This report covers a search for the pressure that gives ZrTiSn2O6 (P4/mmm) a density of 6.417 g/cm³ within 0.020 g/cm³, based on PET-OMAD-S calculations in UPET. The search is confined to 0, 4, 8 and 12 GPa, since runs are possible at these settings only.

Starting at 0 GPa, the result is 6.036 g/cm³. Status: the value is too low. It is known that pressure raises the density. Setting 4 GPa lies on the side this indicates, and its result is 6.172 g/cm³. A straight line through the two latest points meets the target near 11.2 GPa, so 12 GPa is chosen. Result: 6.418 g/cm³. This agrees with the target within tolerance, which ends the search.